Target: a formation energy of -0.63 eV/atom (tolerance 0.01 eV/atom) for Zn3CdTe4 (P-43m), adjusted through the share of Te replaced by Se. Method: PBEsol, GPAW. Within this data set, the setting takes the values 0, 25, 50, 75 and 100 % only.

The initial calculation at 50 % yields -0.49 eV/atom.

The value is too high. To determine the direction of change, a second run at 25 % was made, which gives -0.43 eV/atom.

The direction of the last step was wrong. Reversing it, the run at 75 % gives -0.56 eV/atom.

The previous change moved the value toward the target without reaching it. Continuing in the same direction, the run at 100 % gives -0.63 eV/atom.

This meets the target within the tolerance, so the search terminates.

All runs are summarized in the table below, in the sequence in which they were carried out.

<table>
<tr><th>share replaced (%)</th><th>formation energy (eV/atom)</th></tr>
<tr><td>50</td><td>-0.49</td></tr>
<tr><td>25</td><td>-0.43</td></tr>
<tr><td>75</td><td>-0.56</td></tr>
<tr><td>100</td><td>-0.63</td></tr>
</table>